At which strain along [100] under uniaxial stress does the minimum direct gap of LiNbGeO5 (Pnma) come to 3.654 eV, within 0.004 eV? Calculations with PBE, run in CP2K 2026.2, are used to answer this. Runs are restricted to the settings -1.5, -1, -0.5 and 0 %.

First, 0 % is tried, giving 3.680 eV. An extreme setting was used first and produced a result above the target. Only one side of the range is left to search. -1 % gave 3.627 eV. A straight line through the two latest results meets the target at about -0.49 %. The setting -0.5 % is taken as nearest and gives 3.654 eV. This is within the tolerance of the target, and the search ends.